The question is which of 13 films that contain gallium has an electron affinity of 4.114 eV, within 0.020 eV. I calculate the electron affinity for one candidate at a time with PBE in the unnamed plane-wave code. Known values of the band gap, from earlier calculations, for each candidate:

```
candidate	crystal structure	film	band gap (eV)
AlGa2In2Sb5(11-20)	R3m	9.0 Å	0.716
AlGaTeO6(100)	P-42_1m	6.9 Å	1.184
AlGaO3(100)	C2/m	11.9 Å	3.086
Ga2SbP(11-20)	R3m	4.1 Å	1.447
Ga2InSbAs2(11-20)	P3m1	10.7 Å	0.664
Al2Ga2InAs2P3(010)	Cm	4.0 Å	1.901
Ga5InAs3P3(10-10)	P31m	12.0 Å	1.266
GaP(110)	zinc blende	11.7 Å	1.210
AlGa2P3(100)	Imm2	11.7 Å	1.249
AlGaBAs3(11-20)	P3m1	7.7 Å	0.804
ScAlGaN3(010)	C2/c	9.3 Å	1.484
GaCuS2(100)	Pmn2_1	3.8 Å	1.114
Ga5As4P(11-20)	R3m	8.1 Å	1.116
```

For films that contain gallium, earlier results show the band gap and the electron affinity mostly moving in opposite directions: a larger band gap, a smaller electron affinity. I choose the candidates with this in mind.

I start with AlGaO3(100). Its electron affinity comes out as 4.014 eV. With the result below the target, I go to a smaller band gap and calculate Al2Ga2InAs2P3(010) (1.901 eV). It gives 3.666 eV. The result for Al2Ga2InAs2P3(010) went against the expected direction, so the band gap is not all that matters. I carry on with the search. Since the result falls short of the target, I choose ScAlGaN3(010), with a smaller band gap of 1.484 eV. It yields 2.677 eV. With ScAlGaN3(010), the value moved away from the target. This shows that the band gap is not the only thing that counts. I continue. Since the result falls short of the target, I choose Ga2InSbAs2(11-20), with a smaller band gap of 0.664 eV. It yields 4.103 eV. The result is close enough to 4.114 eV, so this crystal is my answer.